Using VASP and G0W0@r2SCAN, the band gap of 16 crystals that contain magnesium is calculated one candidate at a time until a value of 4.5 eV within 0.2 eV is found. All structures had previously been relaxed using r2SCAN. The table below lists the known mean atomic mass of each candidate.

```
candidate     structure  mean atomic mass (u)
MgZn3Te4           P3m1                    91
MgS            P4_2/mnm                    28
MgTaVO6              Cm                    39
MgAlGaO4           Imma                    26
MgAl2O4          spinel                    20
MgSe        zinc blende                    52
MgCdSeS            Pmm2                    62
MgZnW2N4           Imm2                    64
MgCN2              R-3m                    16
Mg2Al3GaO8         R-3m                    23
Mg4Te3Se          Pm-3m                    70
MgSe          rock salt                    52
Rb2Mg2SbP          P4mm                    62
K2Mg2SbP           P4mm                    47
Mg2TeSe          P4/mmm                    64
MgO            P4_2/mnm                    20
```

A trend is known from earlier results for crystals that contain magnesium: a higher mean atomic mass mostly goes with a smaller band gap. It is applied here to guide the choice.

The band gap of K2Mg2SbP, taken first, comes out as 2.3 eV.

With the result too low, MgAlGaO4 is calculated next, as its mean atomic mass of 26 u is lower. The value obtained is 6.7 eV.

A linear estimate from the last two results places the target at a mean atomic mass near 36 u. The closest remaining candidate is MgTaVO6, at 39 u, which yields 4.4 eV.

The target of 4.5 eV is met, so this is the crystal that was looked for.